At which shear strain between [100] and [010] does the band gap of BaSrTi2O6 (Cm) reach 2.39 eV, within 0.01 eV? We answer this with PBE calculations in CP2K 2026.2. The search is limited to the settings 0, +1.8, +3.6 and +5.4 %.

The first run, at +3.6 %, gives 2.19 eV. The first result falls short of the target, but one point does not fix the direction. A run at 0 % gives 2.40 eV.

With the result inside the tolerance around the target of 2.39 eV, the search finishes after two runs. Between the runs, exactly 2.39 eV corresponds to about +0.17 % by interpolation.